The goal was to find, among 11 crystals of space group I-42d, a crystal with a volume per atom of 15.0 Å³, give or take 0.2 Å³. Candidates were calculated one by one with PBE+U in VASP.

Each candidate's mean atomic mass was already available and is listed below.

| candidate | mean atomic mass (u) |
|---|---|
| MnBi2F12 | 46.7 |
| K5Mn2FeO6 | 32.7 |
| Rb5CrFe2O6 | 49.1 |
| MnIr2F12 | 44.5 |
| Rb5Fe3O6 | 49.3 |
| Rb5FeCo2O6 | 49.8 |
| ZnGeP2 | 50.0 |
| Cs5FeNi2O6 | 66.7 |
| Rb5Fe2NiO6 | 49.6 |
| Rb5VFe2O6 | 49.0 |
| MgV2F12 | 23.6 |

Among crystals of space group I-42d, a higher mean atomic mass had mostly gone together with a larger volume per atom in earlier results. The search made use of this.

1. The calculation for Rb5VFe2O6, the first candidate, gave 21.1 Å³.
2. Since the value was above the target, MgV2F12 was tried next, with a lower mean atomic mass of 23.6 u. The result was 15.1 Å³.

With that result, the search had found its crystal after two runs.